### Adjusting strain along [010] under uniaxial stress to reach a specified volume per atom in SiO2 (C222_1)

Target: a volume per atom of 15.779 Å³ (tolerance 0.010 Å³) for SiO2 (C222_1), to be reached by adjusting the strain along [010] under uniaxial stress. Method PBE, code Quantum ESPRESSO 7.5. The choice of setting is restricted to -1, 0, +1 and +2 %.

At 0 %, the result is 15.652 Å³. Value too low. The correction follows from the fact that stretching a crystal usually gives it more volume, so +1 % is run next and gives 15.775 Å³. That meets the target of 15.779 Å³. Search complete.